Selection of crystals of the CsCl type with a given product of resistivity and mean free path

Among 8 crystals of the CsCl type, a crystal with a product of resistivity and mean free path within 0.70 ×10⁻¹⁶ Ω m² of 17.09 ×10⁻¹⁶ Ω m² is sought. Each candidate is calculated in turn with LAK, using VASP. The following table gives each candidate with its volume per atom, taken from earlier calculations.

```
candidate,volume per atom (Å³)
VMo,14.9
OsSi,12.8
RuSi,12.6
TiFe,13.3
VW,14.8
AlCo,11.5
AlCu,13.3
VRe,14.2
```

Since earlier results for crystals of the CsCl type mostly pair a larger volume per atom with a smaller product of resistivity and mean free path, the candidates are chosen accordingly.

1. The first candidate is OsSi, with a product of resistivity and mean free path of 16.31 ×10⁻¹⁶ Ω m².
2. The result falls short of the target. The next candidate therefore has a smaller volume per atom: RuSi (12.6 Å³), which gives 16.61 ×10⁻¹⁶ Ω m².

The crystal matches the target value 17.09 ×10⁻¹⁶ Ω m² within the tolerance, which ends the search.